### Tuning the electronic permittivity of BaH2 (Pnma) by strain along [100] under uniaxial stress

Runs with PBEsol in VASP 6.6.1 search for the strain along [100] under uniaxial stress that brings the electronic permittivity of BaH2 (Pnma) to 4.54, within 0.01. At -2.4, -1.2, 0, +1.2 and +2.4 % a run is possible, and at no other setting.

Run one: 0 %, giving 4.60.

Above target. A second run at +2.4 % is needed to see the direction, and it gives 4.54.

This lies within the tolerance. Done in two runs.